### Films with (010) faces screened for a given ionisation energy

Calculations with PBEsol in Quantum ESPRESSO were run one candidate at a time to find which of 10 films with (010) faces had an ionisation energy of 5.080 eV, within 0.100 eV. Before the search began, we collected the band gap of each candidate from earlier calculations, as shown in the table.

```
candidate,crystal structure,film,band gap (eV)
B4PN3(010),Cm,4.1 Å,1.56
GaIn2AsP2(010),Imm2,8.2 Å,0.96
AlAuS3(010),Cc,11.3 Å,0.69
Ga3SbAsP(010),Cm,8.1 Å,0.86
YGa2InN4(010),–,"12 Å, Y at the surface",0.72
MgZnCd2S4(010),Cm,8.0 Å,2.31
ZnCd2Te3(010),Imm2,6.7 Å,1.52
AlGa2AsP2(010),Cm,7.8 Å,1.09
Si5Ge(010),Imm2,"5.8 Å, H-capped",1.38
Y2Sc2InN5(010),Immm,4.7 Å,1.02
```

Previous results for films with (010) faces pointed to a higher ionisation energy in those with a larger band gap, and this served as the guide for the search.

The search began with B4PN3(010). Its ionisation energy was calculated as 6.153 eV. Because the last result was too high, AlGa2AsP2(010), with a smaller band gap of 1.09 eV, was calculated next and gave 5.362 eV. A straight line through the last two results put the target at a band gap of about 0.92 eV. Of the candidates left, GaIn2AsP2(010) came nearest, at 0.96 eV, and it gave 5.009 eV. This crystal met the requirement, and no further candidates were checked.